We want to know at what biaxial strain in the (001) plane the in-plane stress of TiAl (P4/mmm) comes to -2.7 GPa, give or take 0.5 GPa. To find out, we run PBEsol in the unnamed code. Runs can only be done at the following settings: -3, -1.5, +1.5 and +3 %.

At -3 %, our first calculation gives -5.7 GPa. The result so far is too low. Since more stretching needs more tensile stress, the next run uses -1.5 %, which gives -2.5 GPa. That falls within the tolerance, so the search is finished.